The target is a mean nearest-neighbour distance of 2.82 Å, within 0.03 Å. The candidates are 10 crystals of space group Immm that contain palladium. Each run uses PBE in VASP 6.6.1 on one candidate.

The table below lists the known mean atomic mass of each candidate.

| candidate | mean atomic mass (u) |
|---|---|
| Li2PdS2 | 36.88 |
| Ag2Pd | 107.39 |
| Au2Pd3 | 142.64 |
| Li2PdO2 | 30.46 |
| Ag2PdO2 | 70.83 |
| PdPb2O3 | 94.80 |
| Li2PdSe2 | 55.65 |
| Ni4Pd | 68.24 |
| Pd3Pt2 | 141.88 |
| Co4Pd | 68.43 |

For crystals of space group Immm that contain palladium, earlier results link mean atomic mass and mean nearest-neighbour distance. A higher value of one mostly comes with a higher value of the other. The choice of candidates follows this. The first run is for PdPb2O3. It gives 2.21 Å. The result is too low. So the search turns to a higher mean atomic mass. The choice is Au2Pd3, at 142.64 u. Its result is 2.83 Å. The target of 2.82 Å is reached within the tolerance. This crystal is the answer, found after two runs.